# Finding the pressure that gives Sn4AsClF4 (Cm) a chosen change in volume per atom

What pressure gives Sn4AsClF4 (Cm) a change in volume per atom of -13.2 %, within 0.5 %? rev-vdW-DF2 calculations in VASP 6.6.1 provide the answer. The choice is limited to 1.5, 3, 4.5 and 6 GPa, since runs are possible only there.

The search starts at 3 GPa, which gives -10.3 %. The result lies above the target, and one run cannot tell which way to move. Trying 1.5 GPa gives -6.4 %. A linear estimate from the last two runs puts the target near 4.1 GPa. The closest available setting is 4.5 GPa, which gives -13.2 %. The result is within the tolerance, and no further run is needed.